The target is a surface energy of 0.36 J/m², with a tolerance of 0.07 J/m², among 14 films that contain aluminium. Each candidate is calculated in turn with PBE in VASP.

For each candidate, the mean nearest-neighbour distance is already known from earlier calculations:

```
candidate          crystal structure    film  mean nearest-neighbour distance (Å)
Al2GaInN4(100)                   I-4   4.6 Å                                1.837
AlIn4As3P2(11-20)                R3m   4.2 Å                                2.506
Al2Cd(100)                    I4/mmm   7.6 Å                                2.841
LuAlO3(11-20)                    R3c   7.9 Å                                1.910
Y2ScAlN4(11-20)                 R-3m   4.9 Å                                2.118
InAlSb2(11-20)                   R3m   6.8 Å                                2.735
AlGaInSb3(11-20)                P3m1   6.7 Å                                2.719
AlInSbP(11-20)                  P3m1   8.5 Å                                2.515
Al3Ga2As5(100)                  Imm2   8.1 Å                                2.462
Li3Al2GaO6(10-10)               P31m  13.9 Å                                1.786
Al2Ga2AsP3(11-20)                R3m   9.8 Å                                2.374
Al2Cu(100)                      C2/m  20.1 Å                                2.642
Al2Ga3AsP4(100)                 Imm2   3.9 Å                                2.319
Al2SbAs(11-20)                   R3m   8.5 Å                                2.522
```

The choice of candidates follows a pattern seen in earlier results for films that contain aluminium: a larger mean nearest-neighbour distance mostly comes with a lower surface energy.

For AlInSbP(11-20), the first candidate, the result is 0.22 J/m². Since the value is below the target, a candidate with a smaller mean nearest-neighbour distance is chosen: Al2Ga2AsP3(11-20), at 2.374 Å. Its result is 0.76 J/m². A linear estimate from the last two results gives a mean nearest-neighbour distance of about 2.478 Å. With 2.462 Å, Al3Ga2As5(100) is the closest of the remaining crystals, and it yields 0.65 J/m². That is too high, so a crystal with a larger mean nearest-neighbour distance comes next: AlIn4As3P2(11-20), with 2.506 Å. It gives 0.39 J/m². With this result, the search has found its crystal.